## Which of the crystals of three elements has the wanted minimum direct gap

We look for a minimum direct gap of 7.115 eV, within 0.200 eV, among 17 crystals of three elements. Each candidate gets its own PBE0 calculation in VASP 6.6.1. The crystal structures were relaxed beforehand with r2SCAN.

The following table gives the mean atomic mass, known in advance, for all candidates:

<table>
<tr><th>candidate</th><th>structure</th><th>mean atomic mass (u)</th></tr>
<tr><td>CdHg4Se5</td><td>Imm2</td><td>130.96</td></tr>
<tr><td>TiGeO3</td><td>Amm2</td><td>33.70</td></tr>
<tr><td>Y2CdS4</td><td>spinel</td><td>59.78</td></tr>
<tr><td>Sc3InN4</td><td>P2_1/m</td><td>38.21</td></tr>
<tr><td>Li7TaO6</td><td>R3</td><td>23.25</td></tr>
<tr><td>ZrSiC2</td><td>P3m1</td><td>35.83</td></tr>
<tr><td>Zn7Se3S4</td><td>R3m</td><td>58.77</td></tr>
<tr><td>In3SbAs2</td><td>I-4m2</td><td>102.68</td></tr>
<tr><td>Li7SbO6</td><td>R3</td><td>19.02</td></tr>
<tr><td>MgWS4</td><td>P2/c</td><td>56.06</td></tr>
<tr><td>Sc2CdS4</td><td>I-4</td><td>47.22</td></tr>
<tr><td>In3AsP2</td><td>Pmm2</td><td>80.22</td></tr>
<tr><td>SnSiO4</td><td>P321</td><td>35.13</td></tr>
<tr><td>Zn5Se2S3</td><td>Cm</td><td>58.10</td></tr>
<tr><td>In5SbAs4</td><td>I-4m2</td><td>99.55</td></tr>
<tr><td>Mg2TeSe</td><td>P3m1</td><td>63.80</td></tr>
<tr><td>Al5As3P2</td><td>Imm2</td><td>42.16</td></tr>
</table>

The choice is guided by earlier results. For crystals of three elements, a higher mean atomic mass mostly means a smaller minimum direct gap. First comes In3AsP2. The calculated minimum direct gap is 1.653 eV. Since the result is too low, the next choice is Li7TaO6, with a lower mean atomic mass of 23.25 u. The calculation gives 7.085 eV. This crystal meets the target. No further candidates are needed.